**W2MoTe2Se3S (single layer): finding the biaxial strain in its plane that gives a chosen minimum direct gap**

For W2MoTe2Se3S (single layer), the minimum direct gap depends on the biaxial strain in its plane. Runs with PBE in VASP are used to find where it equals 1.225 eV, within 0.010 eV. The settings open to calculation are -1.5, -0.75, 0, +0.75 and +1.5 %.

The search starts at 0 %, where the value is 1.372 eV. The result lies above the target. A single run cannot reveal the trend, so the next run is at +0.75 %. The value there is 1.294 eV. A straight line through the last two runs reaches the target at about +1.41 %. The nearest available setting is +1.5 %, and it gives 1.226 eV. With this result the target is met within the tolerance. In total the search took three runs.

All of these runs are collected in the following table. They appear in the order in which they were carried out.

```
strain (%)  minimum direct gap (eV)
0                             1.372
0.75                          1.294
1.5                           1.226
```